At what biaxial strain in its plane does the band gap of HgSbSeS2 (single layer) come to 1.20 eV, within 0.01 eV? This is settled by calculations with VASP 6.6.1 using PBEsol. It should be kept in mind that the available settings are limited to 0, +0.8, +1.6 and +3.2 %.

The first run, at +0.8 %, gives 1.06 eV.

This value is too low, and since a single run cannot show which direction to take, a second run is made at +3.2 %, giving 1.20 eV. This value is within the tolerance of the target, so no further runs were needed, and the search was complete after two runs.